In this example we search for a value of the biaxial strain in the (100) plane. At that value, the volume per atom of Mn2ZnCdSe4 (Pm) should be 26.07 Å³, give or take 0.07 Å³. We use PBE in GPAW 26.7.0 for every run. Only the following settings can be chosen for a run: -1.5, 0, +1.5 and +3 %.

First we try 0 %. We obtain 25.62 Å³. The current value is too low. Here the physics helps, since stretching a crystal usually gives it more volume. The next setting is therefore +3 %. It gives 26.51 Å³.

Draw a straight line through the last two runs. It reaches the target at about +1.5 %. The nearest available setting is +1.5 %, which gives 26.06 Å³. The result is close enough to the target of 26.07 Å³. We can stop the search now.

The table below lists every run described above, in the order in which it was made.

| strain (%) | volume per atom (Å³) |
|---|---|
| 0 | 25.62 |
| 3 | 26.51 |
| 1.5 | 26.06 |